The task is to find which of 8 crystals that contain molybdenum has an effective electron mass of 0.97 mₑ, within 0.05 mₑ. The effective electron mass is calculated for one candidate at a time, with SCAN in VASP. The structures used here come from an earlier relaxation with r2SCAN. The table shows the band gap for each candidate. These values were obtained in earlier calculations.

| candidate | band gap (eV) |
|---|---|
| HfGa2MoO8 (Cm) | 1.89 |
| HfAl2MoO8 (Cm) | 1.78 |
| CsLiMoS4 (F-43m) | 1.79 |
| CsCuMoS4 (F-43m) | 1.69 |
| CaMgMo2N6 (Cm) | 0.46 |
| HfAlGaMoO8 (Cm) | 1.96 |
| CsInMoS4 (F-43m) | 1.08 |
| CsAgMoS4 (F-43m) | 2.05 |

For crystals that contain molybdenum, earlier results link band gap and effective electron mass. A higher value of one mostly comes with a higher value of the other. The choice of candidates follows this. CsLiMoS4 is calculated first. It gives 2.98 mₑ. Too high a value calls for a smaller band gap. The next candidate is CaMgMo2N6, at 0.46 eV. The result is 0.81 mₑ. The target is higher than this. A larger band gap is needed. CsInMoS4, with 1.08 eV, yields 0.98 mₑ. This is within the tolerance. This crystal is the one sought.